### Screening crystals of space group P4/mmm by mean nearest-neighbour distance

We set out to find which of 9 crystals of space group P4/mmm has a mean nearest-neighbour distance of 2.22 Å, within 0.02 Å, calculating the mean nearest-neighbour distance with PBEsol in the unnamed plane-wave code for one candidate at a time.

We started from the known mean atomic mass of all candidates, given in the table below.

| candidate | mean atomic mass (u) |
|---|---|
| TaW | 182 |
| ZrHfO4 | 56 |
| Al3Cu2Ru | 52 |
| La2CuAu | 135 |
| HfTiCO | 64 |
| Ti5Ir3 | 102 |
| CoNi2PtMo4 | 94 |
| Mn2ZnPd | 70 |
| Ca2TiMoO6 | 32 |

Within crystals of space group P4/mmm, earlier results show the mean atomic mass and the mean nearest-neighbour distance rising together for the most part, with a higher mean atomic mass mostly meaning a larger mean nearest-neighbour distance, and this informed the order of the search.

We began with Ti5Ir3 and obtained a mean nearest-neighbour distance of 2.67 Å. The result was too high. We therefore chose a candidate with a lower mean atomic mass, Ca2TiMoO6 with 32 u, and obtained 2.07 Å. A linear estimate from the latest two points places the target at a mean atomic mass of about 50 u, and Al3Cu2Ru, whose mean atomic mass of 52 u is closest among those left, gave 2.55 Å. After three runs, the search closes without finding the crystal it was looking for. The rule behind the search, applied to the results so far, calls for a mean atomic mass between 32 u and 52 u, but no candidate that remains untried lies within those bounds. Of the crystals computed, Ca2TiMoO6 came closest, with 2.07 Å.